For InCuSe2 (Pmn2_1), we look for the biaxial strain in the (010) plane that brings the density to 5.36 g/cm³, allowing a tolerance of 0.01 g/cm³. Each run is a calculation with PBE in VASP 6.6.1. We should keep in mind that runs can only be made at the following settings: -2, -1, 0, +1 and +2 %.

The first run, at 0 %, gives 5.45 g/cm³. The value so far is too high. Since stretching a crystal usually lowers its density, the next setting should lie on the side this indicates, and so we take +2 %, which gives 5.32 g/cm³. The straight line through the two most recent results crosses the target close to +1.4 %. So we run at +1 %, the nearest setting, and get 5.39 g/cm³. So the search stops short. The results for +1 % and +2 %, which are adjacent settings, bracket the target of 5.36 g/cm³, but neither is close enough. Of the two, +1 % comes nearer, at 5.39 g/cm³. Drawing a straight line between them, the target would be reached at about +1.4 %.